Which of 9 point defects in crystals that contain oxygen has a change in volume per atom of -2.6 %, within 0.2 %? We calculate the change in volume per atom for one candidate at a time with CHGNet 0.3.0 in the chgnet package. Before starting, we gather the distances to the site's neighbours of the candidates from earlier calculations, as shown in the table below.

| candidate | crystal structure | defect | mean distance to neighbours (Å) |
|---|---|---|---|
| HfSn3O8 | C222 | Si-doped, cell of 48 atoms | 1.87 |
| LiTaO3 | R3c | Nb-doped, cell of 40 atoms | 2.03 |
| SrHf2PbO6 | I-42m | Sc-doped, cell of 40 atoms | 2.12 |
| NbPO5 | P4/nmm | V-doped, cell of 28 atoms | 1.87 |
| ZrTiPb2O6 | P4mm | 8.33% Cl | 2.56 |
| Na2TaNbO6 | R3 | Zr-doped, cell of 40 atoms | 2.13 |
| SnSiO4 | P2_1 | Bi-doped, cell of 24 atoms | 2.25 |
| Ba2MgReO6 | Fm-3m | 4.17% N | 2.00 |
| Ba3SiO5 | I4/mcm | Ge-doped, cell of 72 atoms | 1.78 |

Previous results for point defects in crystals that contain oxygen point to a simple trend, in which those with a larger distance to the site's neighbours mostly also have a larger change in volume per atom. The choice of candidates follows this trend.

1. We start with Sc-doped SrHf2PbO6, which gives 0.0 %.
2. The value is too high. Ba2MgReO6 with 4.17% N has a smaller distance to the site's neighbours, namely 2.00 Å, so it comes next, giving 0.2 %.
3. For Ba2MgReO6 with 4.17% N the result moved the wrong way, against the rule of thumb, which shows that the distance to the site's neighbours does not settle everything. The search continues. To bring the result down, we choose Si-doped HfSn3O8, whose distance to the site's neighbours is smaller at 1.87 Å. The calculation gives -2.7 %.

This is the crystal we were looking for, and the search ends here.